**Searching among bismuth-doped crystals that contain sulfur for a chosen substitution energy**

The search covers 15 bismuth-doped crystals that contain sulfur. The target is a substitution energy of 4.532 eV with a tolerance of 0.200 eV, and each candidate is calculated singly with PBE+D3(BJ) in GPAW.

The table below lists the change in volume per atom for each candidate. These values come from earlier calculations.

```
candidate   crystal structure                      defect  change in volume (%)
TiNbSn2S8                P3m1  Bi-doped, cell of 36 atoms                   1.2
WMoSe2S2                 P3m1  Bi-doped, cell of 24 atoms                   4.3
W2Mo2Se5S3               P3m1  Bi-doped, cell of 36 atoms                   3.1
VWTe2S2                  P3m1  Bi-doped, cell of 24 atoms                   0.5
ZrPdWS6                    Cm  Bi-doped, cell of 27 atoms                   1.6
Mo2SeS3                 P-3m1  Bi-doped, cell of 36 atoms                   1.1
TiS2                CdI2 type  Bi-doped, cell of 27 atoms                   4.5
NbSeS                   P-6m2  Bi-doped, cell of 24 atoms                   4.3
ZrSnSeS3                 P3m1  Bi-doped, cell of 24 atoms                   1.4
Mo2Se3S                 P-6m2  Bi-doped, cell of 36 atoms                   3.3
MoSnS4                  P-6m2  Bi-doped, cell of 24 atoms                   1.3
HfTeS                    P3m1  Bi-doped, cell of 27 atoms                  −0.4
TiPtTe3S                   Pm  Bi-doped, cell of 24 atoms                   0.2
Mo4TeSe3S4               P3m1  Bi-doped, cell of 36 atoms                   2.8
ZrMoS4                  P-6m2  Bi-doped, cell of 24 atoms                   1.2
```

The choice among candidates rests on a trend seen earlier for bismuth-doped crystals that contain sulfur. There, a higher substitution energy mostly accompanies a larger change in volume per atom. First, Bi-doped W2Mo2Se5S3 is examined. Its substitution energy is 5.145 eV. This result is too high. A crystal with a smaller change in volume per atom is taken next. This is Bi-doped Mo4TeSe3S4, with a change in volume per atom of 2.8 %, and it gives 4.460 eV. With this result the sought crystal is found. The search is complete.